Finding a crystal with a given mean nearest-neighbour distance among crystals of 5 elements

The search ran over 15 crystals of 5 elements, looking for a mean nearest-neighbour distance of 2.362 Å within 0.020 Å. Candidates were calculated one after another with PBEsol in VASP.

What we knew going in was the mean atomic mass of each candidate, shown below.

```
candidate      structure  mean atomic mass (u)
Zn2CdGeSn2O8        C2/m                  48.7
TiTaAl3Co6Ni        Pmm2                  60.2
Al7InSb3As2P3         Pm                  57.0
LiZnPTe2Se2           C2                  73.8
Cs2ZnSeSO6          R-3m                  48.9
Zn2Hg2TeSe2S        P3m1                 106.2
Ca2Ag3AuSi2S8         P2                  57.1
AlGa3SbAs2P           Pm                  67.3
MgCd2HgTe2S2          Cm                  96.1
SrSiGePbO6          Pmmm                  49.2
CdAg2SiSe2S2          C2                  72.3
BaSrHfSnO6        P4/mmm                  61.8
Pt3SnTe2Se3S3         Pm                 107.7
YAlGaInO6             R3                  39.6
Mg2Zn2SiSnO8        Imm2                  32.4
```

Earlier work on crystals of 5 elements had shown that a higher mean atomic mass mostly meant a larger mean nearest-neighbour distance, so we chose accordingly.

The first candidate was SrSiGePbO6, and its mean nearest-neighbour distance came out as 2.002 Å.

The value was too low. Next came LiZnPTe2Se2, a crystal with a higher mean atomic mass (73.8 u), and it gave 2.374 Å.

This was the crystal we wanted, so we stopped there.